The goal is to find, among 13 crystals that contain silicon, a crystal whose minimum direct gap is 5.571 eV to within 0.200 eV. The minimum direct gap was computed with rev-vdW-DF2 in VASP, candidate by candidate. Structural relaxation was done separately, with PBEsol, before any of these values were calculated.

For each candidate, the mean atomic mass is already available:

<table>
<tr><th>candidate</th><th>structure</th><th>mean atomic mass (u)</th></tr>
<tr><td>TiSiN2O</td><td>Cc</td><td>24</td></tr>
<tr><td>HfSiO4</td><td>C2/m</td><td>45</td></tr>
<tr><td>ZrSi2O6</td><td>C222</td><td>27</td></tr>
<tr><td>LiSiNO</td><td>Pca2_1</td><td>16</td></tr>
<tr><td>TiNiSi</td><td>half-Heusler</td><td>45</td></tr>
<tr><td>TiSiC2</td><td>P3m1</td><td>25</td></tr>
<tr><td>Si3Ge5</td><td>Pm</td><td>56</td></tr>
<tr><td>Zn4SiGeO8</td><td>I-4</td><td>35</td></tr>
<tr><td>Ge2SiN4</td><td>R3m</td><td>33</td></tr>
<tr><td>HfSiC2</td><td>P3m1</td><td>58</td></tr>
<tr><td>HfSiGeN4</td><td>Cm</td><td>48</td></tr>
<tr><td>Si3Ge3N8</td><td>Pm</td><td>30</td></tr>
<tr><td>HfSiN2O</td><td>Cc</td><td>50</td></tr>
</table>

The earlier results for crystals that contain silicon point to a trend: a higher mean atomic mass mostly goes along with a smaller minimum direct gap. That's what guides the choice here. The first candidate is TiSiN2O, and its minimum direct gap comes out at 2.494 eV. That's below the target. Next is LiSiNO, whose mean atomic mass is lower at 16 u, and it gives 5.627 eV. This crystal fits 5.571 eV, which means the search is over after two runs.